**Zr4HfTiN6 (Cm): setting the distance to the site's neighbours by share of N replaced by Se**

For Zr4HfTiN6 (Cm), the share of N replaced by Se is varied until the distance to the site's neighbours reaches 2.507 Å, within 0.010 Å. Each value comes from PBE in the unnamed code. Runs are only possible at the settings 0, 5.56, 8.33 and 16.67 %.

The search begins at 5.56 %, with a result of 2.484 Å. The result lies below the target. To find the direction, a second run at 16.67 % follows, giving 2.573 Å. A straight line through the last two runs reaches the target at about 8.4 %. The nearest available setting is 8.33 %, which gives 2.512 Å. This meets the target of 2.507 Å within tolerance, and the search ends after three runs in total.